This page records a search for the number of layers that brings the minimum direct gap of WS2 (P6_3/mmc) to 2.429 eV (tolerance 0.004 eV), using HSE06@PBE in GPAW. The crystal structures were relaxed with rev-vdW-DF2 before these calculations. The only settings available for runs are 1, 2, 3 and 5 layers.

I started at 3 layers, which gives 2.358 eV. That is too low, and one run does not show which way to go, so I tried 1 layer. It gives 2.427 eV. The target of 2.429 eV is met within the tolerance, and the search stops.